### A target transverse speed of sound among crystals of two elements

Among 10 crystals of two elements, we look for a transverse speed of sound of 2.45 km/s, within 0.05 km/s. Calculations with PET-MAD-S 1.6 in UPET handle one candidate at a time. Before any calculation, the mean atomic mass of every candidate is at hand:

<table>
<tr><th>candidate</th><th>structure</th><th>mean atomic mass (u)</th></tr>
<tr><td>InAs</td><td>NiAs type</td><td>94.9</td></tr>
<tr><td>Si7Pb3</td><td>R3m</td><td>81.8</td></tr>
<tr><td>Ge7Pb3</td><td>Cm</td><td>113.0</td></tr>
<tr><td>TiAl5</td><td>P-3m1</td><td>30.5</td></tr>
<tr><td>Al3Cd</td><td>P-6m2</td><td>48.3</td></tr>
<tr><td>LaSe</td><td>rock salt</td><td>108.9</td></tr>
<tr><td>NbAs</td><td>NiAs type</td><td>83.9</td></tr>
<tr><td>OsO3</td><td>ReO3 type</td><td>59.6</td></tr>
<tr><td>CuTe</td><td>zinc blende</td><td>95.6</td></tr>
<tr><td>BaAs</td><td>P-6m2</td><td>106.1</td></tr>
</table>

Earlier results for crystals of two elements show a pattern. Those with a higher mean atomic mass mostly have a lower transverse speed of sound. That helps steer the search.

The first candidate is Ge7Pb3. Its transverse speed of sound comes out at 1.86 km/s. The result falls short. We turn to a crystal with a lower mean atomic mass: InAs, at 94.9 u. Its result is 1.44 km/s. The guide misleads here. The result for InAs moved away from the target, showing that the mean atomic mass is not everything. We keep going. Since the value is too low, the next candidate should have a lower mean atomic mass. For OsO3 (59.6 u), the result is 4.12 km/s. Drawing a straight line through the last two results suggests a mean atomic mass of about 81.6 u. Next is Si7Pb3, which comes nearest with 81.8 u. It returns 2.47 km/s. That makes this crystal the answer. It took four runs to find it.